At which share of Ge replaced by Hf does the mean nearest-neighbour distance of Si3Ge3N8 (Pm) reach 1.82 Å, within 0.01 Å? We answer this with PBEsol calculations in VASP 6.6.1. Calculations can be done at 0, 33.3, 66.7 and 100 % only.

The first run, at 66.7 %, gives 1.80 Å.

This is too low. One run does not show which way to go, so a second run is made at 100 %. It gives 1.82 Å. This value is within the tolerance of the target. The search took two runs in total.